A search among crystals of space group P4/mmm that contain gold for a chosen elastic constant C13

In this section, 12 crystals of space group P4/mmm that contain gold were searched for one with an elastic constant C13 of 53.10 GPa to within 4.00 GPa. The runs were made one after another with PBEsol in the unnamed plane-wave code.

The table below lists the formation energy of the candidates, taken from earlier calculations.

| candidate | formation energy (eV/atom) |
|---|---|
| Zr4AgAu | −0.280 |
| Co2AuSn | 0.092 |
| InAuPd2 | −0.456 |
| InNi2Au | −0.128 |
| Mn6AlAuC2 | −0.125 |
| Cs2AuPBr6 | −1.006 |
| NiAu2Sn | −0.015 |
| AgAu2Sn | −0.096 |
| AuPdSn4 | −0.289 |
| Y3Zn2Au | −0.536 |
| Fe6AuPt | 0.055 |
| InAuSn2 | −0.002 |

Earlier results for crystals of space group P4/mmm that contain gold had shown that those with a higher formation energy mostly had a higher elastic constant C13, and this guided the choice.

1. A first calculation, for Zr4AgAu, gave an elastic constant C13 of 113.38 GPa.
2. This was too high, so a crystal with a lower formation energy was taken next: Y3Zn2Au, whose formation energy was −0.536 eV/atom. It gave 55.53 GPa.

This crystal matched the target, and the search was complete after two runs.